Value of biaxial strain in the (0001) plane giving a required volume per atom for ZrHf (WC type)

Runs with SevenNet-l3i5 in SevenNet determine at which biaxial strain in the (0001) plane the volume per atom of ZrHf (WC type) comes to 23.53 Å³, within 0.03 Å³. The available settings are limited to 0, +1, +2 and +3 %.

First run at +2 %: 23.35 Å³. So far the result is too low, and because stretching a crystal usually gives it more volume, the search moves to +3 %: 23.53 Å³. That is close enough to the target, so the search stops here.